## Search over share of Ga replaced by Al for a target lattice parameter c in LiGaO2 (P4/mmm)

This section determines the share of Ga replaced by Al required for LiGaO2 (P4/mmm) to reach a lattice parameter c of 3.84 Å within 0.01 Å. All runs were performed in GPAW at the PBE+D3 level. Calculations are available only at 0, 33.3, 66.7 and 100 %.

The first run, at 100 %, gave 3.74 Å.

The first run was made at the extreme end of the available settings, and its result was too low. Only settings on one side therefore remain, and 33.3 % was taken next. It gave 3.84 Å. The target of 3.84 Å is thereby met within the tolerance, and the search was stopped.